Matching a target density in Mg2Si (antifluorite) by varying the share of Si replaced by Ge

We want to find the share of Si replaced by Ge at which Mg2Si (antifluorite) has a density of 2.77 g/cm³, allowing a tolerance of 0.05 g/cm³. The calculations use PBE in VASP 6.6.1. The calculations are restricted to the following settings: 0, 25, 50, 75 and 100 %.

We begin at 0 %, which yields 1.98 g/cm³.

With the first run at the extreme setting and its value too low, there is no room to move outward. The search proceeds with 25 % and obtains 2.25 g/cm³.

Based on a linear estimate through the last two runs, the target should lie at about 73 %. At 75 %, the nearest available setting, the result is 2.79 g/cm³.

This lies within the tolerance, which completes the search.